## The share of Bi replaced by Sb that gives Bi2Se3 (single layer) a chosen electron affinity

This search looks for the share of Bi replaced by Sb that brings the electron affinity of Bi2Se3 (single layer) to 4.816 eV. A deviation of up to 0.008 eV is accepted. All runs use HSE06+D3(BJ) in VASP. The geometries used here come from an earlier relaxation with PBEsol. Calculations could be carried out at 0, 16.7, 66.7, 83.3 and 100 % and at no other settings.

The first run, at 66.7 %, gives 4.737 eV. This undershoots the target. To learn which way to move, we try 16.7 %. The result is 4.815 eV. The result falls within the tolerance. In total, the search took two runs.